# Setting the volume per atom of SrSb2O6 (P-31m) by varying the strain along [0001] under uniaxial stress

We search for the strain along [0001] under uniaxial stress at which the volume per atom of SrSb2O6 (P-31m) equals 14.267 Å³ within 0.010 Å³, using PBEsol in VASP 6.6.1. Runs can only be done at -3, -2, -1 and 0 %. Nothing in between is available.

Starting at 0 %, the calculation returns 14.562 Å³. We know that stretching a crystal usually gives it more volume. With the value so far too high, the next setting to try is -2 %. It gives 14.367 Å³. The linear estimate from the last two runs puts the target near -3.0 %. We run at -3 %, the closest setting, and obtain 14.269 Å³. The target of 14.267 Å³ is met within the tolerance, and the search finishes after three runs.